Adjustment of the mean nearest-neighbour distance of Zr5Al2C3 (R-3m) by biaxial strain in the (11-20) plane

This entry records the search for the biaxial strain in the (11-20) plane at which the mean nearest-neighbour distance of Zr5Al2C3 (R-3m) reaches 2.437 Å, within 0.003 Å. Each run is a PET-MAD-S 1.6 calculation performed in UPET 0.3.1. Calculations are available only at the following settings: -1.6, -0.8, 0, +0.8 and +1.6 %.

The search begins at 0 %, where the result is 2.443 Å. So far the result is too high. It is known that stretching a crystal usually moves its atoms apart. The search therefore moves to -1.6 %, which yields 2.412 Å.

Between -1.6 % and 0 % the value passes through the target, so a run at -0.8 % is made in that interval. It returns 2.427 Å. Between the neighbouring settings -0.8 % and 0 % the result passes the target of 2.437 Å, but neither setting comes within the tolerance. The setting 0 % gives the closest value, 2.443 Å. Interpolating linearly, the target would be reached at roughly -0.30 %.